**Matching a required maximum zone-centre phonon frequency without LO shift within crystals of three elements**

The search covers 13 crystals of three elements. Target: a maximum zone-centre phonon frequency without LO shift of 409 cm⁻¹, tolerance 10 cm⁻¹. Each candidate is calculated separately with PET-OMat-S in UPET.

Volume per atom for each candidate, from earlier calculations:

```
candidate           volume per atom (Å³)
Sc4InN5 (I4/m)                     11.83
CaMn3Te4 (P-3m1)                   25.83
ScTi4Ta (F-43m)                    18.69
Al2NiRh (P3m1)                     13.85
Pt4SiGe (P4/mmm)                   16.44
Ta2WN3 (P-6)                       11.33
Pt4Si3Ge (Pm)                      15.70
FeMoGe2 (P2_1)                     14.46
NbV2In (Ama2)                      16.74
Ni5Pd3Si8 (Cm)                     13.25
TiNbN2 (P3m1)                      12.83
TaNb3Co12 (P4/mmm)                 12.08
TiInAs2 (P3m1)                     27.11
```

Earlier results for crystals of three elements show that a larger volume per atom mostly goes with a lower maximum zone-centre phonon frequency without LO shift. This guides the choice among crystals of three elements. The first candidate is Pt4SiGe, with a maximum zone-centre phonon frequency without LO shift of 372 cm⁻¹. The result is below the target, so the next candidate has a smaller volume per atom: Pt4Si3Ge, at 15.70 Å³. It gives 392 cm⁻¹. The last value is too low. Moving to a smaller volume per atom, the next candidate is FeMoGe2, with 14.46 Å³. It gives 296 cm⁻¹. Against the rule of thumb, FeMoGe2 moved the result away from the target. The volume per atom does not determine the outcome alone. The search goes on. To raise the value, a crystal with a smaller volume per atom is taken: Ta2WN3, at 11.33 Å³. Its result is 662 cm⁻¹. Joining the last two results by a straight line gives a volume per atom of roughly 13.49 Å³ for the target. The closest candidate left is Ni5Pd3Si8, with 13.25 Å³. It gives 411 cm⁻¹. This crystal meets the target of 409 cm⁻¹ within tolerance. The search ends after five runs.